At which biaxial strain in the (001) plane does AlCo (CsCl type) have a Fermi velocity of 3.109 ×10⁵ m/s? A deviation of up to 0.010 ×10⁵ m/s is accepted. The search uses PBE calculations run in VASP. The set of accessible settings is limited to -1.6, -0.8, 0, +0.8 and +1.6 %.

A first run at 0 % gives 3.082 ×10⁵ m/s. This value is too low. One run does not show which way to go. A second run is therefore made at −1.6 %. It gives 3.171 ×10⁵ m/s. Drawing a straight line through the last two runs puts the target at about −0.49 %. The run is made at −0.8 %, as close as possible. It gives 3.111 ×10⁵ m/s. The condition is fulfilled. No further runs are needed.